This search varies the biaxial strain in the (001) plane for Ta3VO10 (Pm). The target is a volume per atom of 13.59 Å³, give or take 0.05 Å³. The calculations use PET-MAD-S 1.6 in UPET. The settings available for runs are -3, -1.5, 0, +1.5 and +3 %, and no others.

We start at 0 %. The result is 13.36 Å³. The current value is too low. The next setting follows from physics, because stretching a crystal usually gives it more volume. We choose +1.5 %. It yields 13.59 Å³. The target of 13.59 Å³ is reached at +1.5 %, where the value is 13.59 Å³.